At which pressure does the lattice parameter a of YNi2B2C (I4/mmm) reach 3.52 Å, within 0.01 Å? This is determined by calculations with SevenNet-0 in SevenNet 0.13.0. No settings other than 0, 5, 10 and 15 GPa can be run.

The first run is made at 0 GPa. Result: 3.55 Å. Because pressure usually shortens the lattice parameters, and the value obtained so far is too high, the search was moved to 10 GPa. This run gave 3.50 Å. A straight line through the last two runs reaches the target at about 6.0 GPa. The nearest available setting, 5 GPa, gives 3.52 Å. The target of 3.52 Å is met at 5 GPa (3.52 Å). Total: three runs.